The biaxial strain in the (100) plane that gives Mg2VGaP4 (I-4) a chosen mean nearest-neighbour distance

At what biaxial strain in the (100) plane does Mg2VGaP4 (I-4) have a mean nearest-neighbour distance of 2.357 Å, within 0.001 Å? r2SCAN runs in the unnamed code are used to find out. The available settings are -1, 0, +1 and +2 %, and nothing in between can be run.

Run one: -1 %, giving 2.343 Å. So far the result is too low, and stretching a crystal usually moves its atoms apart. That points to +1 %, which gives 2.352 Å.

By a linear estimate, the target lies near +2.1 %. The next run uses the nearest setting, +2 %, and returns 2.357 Å. Close enough to 2.357 Å. The search stops after three runs.